### Finding the biaxial strain in the (10-10) plane that gives TaMoC2 (R-3m) a target Fermi velocity

You vary the biaxial strain in the (10-10) plane for TaMoC2 (R-3m) until its Fermi velocity comes to 6.16 ×10⁵ m/s within 0.01 ×10⁵ m/s. The calculations run in the unnamed code with PBEsol. Only the settings 0, +1.2, +2.4 and +3.6 % are available for runs.

Run one uses +3.6 % and returns 6.04 ×10⁵ m/s. Since the first run sits at an end of the available range and falls short of the target, the search continues on the one side that is left. The next run uses +1.2 % and gives 6.16 ×10⁵ m/s. With this result the search is complete.